Search among sheets that contain hafnium for a target ionisation energy

We require a crystal, from 10 sheets that contain hafnium, whose ionisation energy is 6.9 eV (tolerance 0.1 eV). Each candidate is calculated in turn with GPAW 26.7.0 at the HSE06@PBE level. The geometries used here are those obtained from an earlier relaxation with PBE+D3(BJ). The table below lists the band gap of every candidate, as obtained in earlier calculations.

| candidate | form | band gap (eV) |
|---|---|---|
| HfPt2Se6 | 2 layers | 1.050 |
| Hf3Se5S | 2 layers | 1.272 |
| ZrHfSeS3 | 2 layers | 1.629 |
| HfO2 | single layer | 6.723 |
| Hf3TeSe5 | single layer | 1.056 |
| ZrHf3Se7S | single layer | 1.312 |
| HfS2 | 2 layers | 2.054 |
| ZrHf2SeS5 | 2 layers | 1.720 |
| Hf4Se3S5 | 3 layers | 1.560 |
| HfSn2SeS5 | single layer | 1.399 |

Earlier results for sheets that contain hafnium show that those with a larger band gap mostly have a higher ionisation energy. This guides the choice of candidates. First candidate: Hf4Se3S5, giving an ionisation energy of 6.4 eV. The value falls short of the target. We therefore moved to HfS2, whose band gap is larger at 2.054 eV, and obtained 6.9 eV. This crystal meets the requirement, and no further candidates need checking.